**Selecting a crystal by electron affinity from sheets that contain sulfur**

Among 8 sheets that contain sulfur, which one reaches an electron affinity of 5.25 eV within 0.05 eV? TPSS calculations in VASP 6.6.1 test one candidate at a time. Structural relaxation preceded these calculations and used PBE+D3(BJ).

The band gap of each candidate is known from earlier calculations and is listed below.

| candidate | form | band gap (eV) |
|---|---|---|
| SnS2 | single layer | 1.7 |
| MoS2 | 3 layers | 1.0 |
| SnSeS | 2 layers | 0.9 |
| WSeS | single layer | 1.7 |
| In2SeS | 2 layers | 1.3 |
| ZrHf2S6 | 2 layers | 1.1 |
| WMoS4 | single layer | 1.8 |
| ZrSnS4 | single layer | 0.4 |

Among sheets that contain sulfur, a larger band gap has mostly gone with a smaller electron affinity in earlier results, and the search uses this as a guide.

1. The calculation for WSeS comes first and yields 3.69 eV.
2. To raise the result, a crystal with a smaller band gap is taken: SnSeS (0.9 eV). Its result is 5.27 eV.

Its result meets the target of 5.25 eV within the tolerance, and the search among the crystals ends.